Zr2HfO6 (P-3m1): finding the right pressure for a target density

Goal for Zr2HfO6 (P-3m1): find the pressure at which its density reaches 7.64 g/cm³, within 0.01 g/cm³. We calculate this with MACE-MPA-0 in MACE 0.3.16. The available settings are limited to 0, 2.5, 5, 7.5 and 10 GPa, and the answer must be sought among these.

Starting point 2.5 GPa, result 7.57 g/cm³. 5 GPa is the next setting to try, since the current value is too low and pressure raises the density. It comes out at 7.64 g/cm³. That is within the tolerance, so the search stops here after two runs.